The question is at which biaxial strain in the (111) plane the in-plane stress of ZnCu (CsCl type) reaches 2.5 GPa, within 0.6 GPa. We answer it with PBEsol calculations in VASP. Only -2, -1, +1 and +2 % are possible settings for a run here.

Starting from +2 %, we obtain 5.3 GPa. We are too high at the moment. We know that more stretching needs more tensile stress. That points to +1 %, which gives 2.6 GPa. This is close enough to 2.5 GPa, within the tolerance. The search ends after two runs.